Picking out a crystal with the right bulk modulus from crystals of space group P4/mmm

Our goal is a crystal with a bulk modulus of 56.6 GPa, within 5.0 GPa, chosen from 11 crystals of space group P4/mmm. The calculations use PBEsol in VASP, and we run them for one candidate at a time. The following table gives one value per candidate: its mean nearest-neighbour distance, as found in earlier calculations.

| candidate | mean nearest-neighbour distance (Å) |
|---|---|
| BaHf2PbO6 | 2.2311 |
| Cs2HF | 3.0307 |
| Al2Ru | 2.5278 |
| Sc2CuAg | 2.8632 |
| AlFe2Co | 2.4358 |
| AlRh2Mo | 2.5999 |
| Cd4Te3Se | 2.8910 |
| CdHgTeS | 2.8611 |
| Ti3Co | 2.6065 |
| YHF2 | 2.1408 |
| Al3Cu2Ir | 2.5665 |

Let us use what is already known about crystals of space group P4/mmm. For these crystals, earlier results show that a larger mean nearest-neighbour distance mostly comes with a lower bulk modulus, and this helps us decide which candidate to try. Our first choice is AlFe2Co, and the calculation gives 181.7 GPa. To bring the value down, a crystal with a larger mean nearest-neighbour distance is needed. Cd4Te3Se, with a mean nearest-neighbour distance of 2.8910 Å, gives 58.9 GPa. This falls within the tolerance, so the search is complete after two runs, and this crystal is our answer.